## Finding a target effective electron mass among crystals that contain barium

Question: which of 14 crystals that contain barium has an effective electron mass of 0.59 mₑ, within 0.01 mₑ? The effective electron mass is calculated with LDA in SIESTA, one candidate at a time. From earlier calculations, the band gap is known for every candidate. It is listed below.

```
candidate           structure  band gap (eV)
BaSrScTaO6              F-43m          3.046
BaLiH3       cubic perovskite          2.012
KBa2BrO6                Fm-3m          1.387
Ba2TiSnO6                Amm2          2.065
BaSrPb2O6                Imm2          0.416
Ba4SnPbO8                Cmmm          1.714
KBaZrNbO6               F-43m          2.212
BaCaHf2O6                Pmm2          3.496
K2BaS2                  P-3m1          2.776
Ba3CaZr4O12             P-42m          3.399
BaSnO3       cubic perovskite          0.592
BaSrBrN                  P2/m          1.159
Ba3CaTa2O9              P-3m1          3.187
BaTiSnPbO6              F-43m          2.964
```

Earlier results for crystals that contain barium show a trend. Those with a larger band gap mostly have a larger effective electron mass. This guides the choice.

First candidate: BaTiSnPbO6, giving 0.44 mₑ.

Too low. Next comes a crystal with a larger band gap, BaCaHf2O6 (3.496 eV). Result: 0.59 mₑ.

The result is within the tolerance. The search ends with this crystal.